Using GPAW 26.7.0 with PBEsol, candidates from 16 crystals of four elements are calculated one by one until the maximum zone-centre phonon frequency without LO shift matches 490.50 cm⁻¹ within 20.00 cm⁻¹. The table below lists the bulk modulus of every candidate, taken from earlier calculations.

| candidate | structure | bulk modulus (GPa) |
|---|---|---|
| NaAlCd2Te4 | I-42m | 34 |
| GeSnTeSe | Pmm2 | 43 |
| NaLiAg2Se2 | P4mm | 44 |
| AlInBiAs | R3m | 49 |
| MgCd2Te2S | I-4m2 | 45 |
| Ti3Nb3SiGe2 | P-62m | 177 |
| NaAgHgTe2 | P-4m2 | 39 |
| ZrHfSiGe | P4/mmm | 124 |
| MgHgPb2As4 | I-4 | 48 |
| TiAlCuIr | F-43m | 195 |
| CdHgTeS | R3m | 48 |
| BaSrZnAs2 | P3m1 | 39 |
| MgZnSeS | P3m1 | 60 |
| Cs2TaNbO6 | P4/mmm | 187 |
| CaMgHfGe2 | Cmmm | 80 |
| Si2GeSnO8 | Cmm2 | 248 |

To pick the next candidate, we use a trend seen in earlier results for crystals of four elements: a higher bulk modulus mostly comes with a higher maximum zone-centre phonon frequency without LO shift.

We start with CaMgHfGe2. Its maximum zone-centre phonon frequency without LO shift comes out as 288.37 cm⁻¹.

That is too low, so the next candidate should have a higher bulk modulus: Cs2TaNbO6, with 187 GPa. It gives 665.76 cm⁻¹.

Taking a straight line through the last two points, the target falls at a bulk modulus of about 137 GPa. Nearest among the rest is ZrHfSiGe at 124 GPa, giving 347.97 cm⁻¹.

Drawing a straight line through the last two results gives a bulk modulus of about 152 GPa. The closest remaining candidate is Ti3Nb3SiGe2, at 177 GPa, which gives 490.09 cm⁻¹.

That is within the tolerance, so this crystal is the answer, found after four runs.